## Which biaxial strain in the (110) plane gives Li2S (antifluorite) the wanted band gap

The band gap of Li2S (antifluorite) was to be brought to 3.05 eV, within 0.01 eV, by choosing the biaxial strain in the (110) plane. Each run used LDA in FLEUR. Before these calculations, the structures were relaxed with PBE. Runs were possible only at 0, +1.2, +2.4 and +3.6 %.

A first calculation at +2.4 % returned 3.09 eV. The value was above the target. With a single run the direction was unknown, so a second run followed at +3.6 %, giving 3.05 eV. This was within the tolerance, and the search for 3.05 eV ended after two runs.